Among 13 films that contain tellurium, we search for one with an electron affinity of 4.4 eV, within 0.1 eV, calculating each candidate in turn with HSE06@PBE in GPAW. A prior relaxation with PBE fixes the crystal structures used here. Earlier calculations already give the band gap of each candidate, listed below.

```json
[
  {"candidate": "TeO2(010)", "crystal structure": "P2_12_12_1", "film": "5.1 Å", "band gap (eV)": 4.467},
  {"candidate": "Te5Se(100)", "crystal structure": "C2", "film": "11.7 Å", "band gap (eV)": 0.991},
  {"candidate": "MgCd2Te3(11-20)", "crystal structure": "P3m1", "film": "9.3 Å", "band gap (eV)": 2.343},
  {"candidate": "CdTe(10-10)", "crystal structure": "wurtzite", "film": "8.1 Å", "band gap (eV)": 2.002},
  {"candidate": "Zn2CdTe3(11-20)", "crystal structure": "P3m1", "film": "8.9 Å", "band gap (eV)": 2.291},
  {"candidate": "Pb2TeSe(11-20)", "crystal structure": "R-3m", "film": "9.0 Å", "band gap (eV)": 1.495},
  {"candidate": "As2Te2S(010)", "crystal structure": "C2/m", "film": "7.7 Å", "band gap (eV)": 1.349},
  {"candidate": "Sr3Cd3Ge3Te8S4(100)", "crystal structure": "–", "film": "13 Å, S at the surface", "band gap (eV)": 1.338},
  {"candidate": "Mg3Te2Se(10-10)", "crystal structure": "P6_3mc", "film": "3.9 Å", "band gap (eV)": 3.404},
  {"candidate": "HgTe(10-10)", "crystal structure": "P3_221", "film": "5.5 Å", "band gap (eV)": 0.863},
  {"candidate": "K4Na2Te3(110)", "crystal structure": "–", "film": "8 Å, K at the surface", "band gap (eV)": 2.455},
  {"candidate": "SnPbTe2(110)", "crystal structure": "P4/mmm", "film": "16.2 Å", "band gap (eV)": 0.689},
  {"candidate": "Li2Te(110)", "crystal structure": "antifluorite", "film": "11.5 Å", "band gap (eV)": 3.332}
]
```

Earlier results for films that contain tellurium show that those with a larger band gap mostly have a smaller electron affinity. This trend guides the choice of candidates.

1. We begin with CdTe(10-10), which gives 3.8 eV.
2. That is too low, so we pick a crystal with a smaller band gap: Sr3Cd3Ge3Te8S4(100), with 1.338 eV. It gives 4.4 eV.

With that, the search finds its crystal and ends.